# Searching crystals that contain carbon for a target minimum direct gap

Which of these 14 crystals that contain carbon has a minimum direct gap of 6.1 eV, within 0.2 eV? We calculate the minimum direct gap one candidate at a time with PBE in GPAW 26.7.0. The table below collects the mean nearest-neighbour distance of each candidate, taken from earlier calculations.

| candidate | structure | mean nearest-neighbour distance (Å) |
|---|---|---|
| SnC | wurtzite | 2.195 |
| CO2 | P6_222 | 1.397 |
| TaGaC2 | R3m | 2.033 |
| Si3Sn2C5 | P3m1 | 1.963 |
| Si3CO8 | Fmm2 | 1.518 |
| KYC4 | C2/m | 1.764 |
| Na4PbTeC | R3m | 2.674 |
| Si7GeC8 | Pm | 1.901 |
| Na2PtC2 | P-3m1 | 1.977 |
| Ca4TeCI2 | C2/m | 2.798 |
| CdCO3 | R-3c | 1.504 |
| CO2 | Cc | 1.394 |
| NaC | I4_1/acd | 1.934 |
| TiC | zinc blende | 2.048 |

We lean on earlier results for crystals that contain carbon, in which a larger mean nearest-neighbour distance mostly goes together with a smaller minimum direct gap.

Starting with Si7GeC8, we get a minimum direct gap of 2.1 eV.

The value is too low, so we went for CO2 (Cc), which has a smaller mean nearest-neighbour distance of 1.394 Å. It gives 7.3 eV.

The straight line through the last two results reaches the target at a mean nearest-neighbour distance of about 1.511 Å, so CdCO3, with 1.504 Å, is next. It comes out at 3.6 eV.

From the last two points, a straight line suggests a mean nearest-neighbour distance of about 1.430 Å. We picked CO2 (P6_222), the closest remaining candidate at 1.397 Å, and got 6.2 eV.

This crystal meets the target of 6.1 eV, which completes the search.